Target: a lattice parameter c of 28.973 Å for In2Se3 (R3m), within 0.020 Å. Setting varied: pressure. Method: r2SCAN+D3(BJ) in VASP. Only the settings 0, 0.5, 1 and 1.5 GPa can be used here, so any value in between has to be judged from these runs.

We start at 0 GPa. This gives 29.267 Å.

The current value is too high, and pressure usually shortens the lattice parameters. This points to 1 GPa as the next setting. The run gives 28.977 Å. This is acceptably close to the target of 28.973 Å, so the search is complete.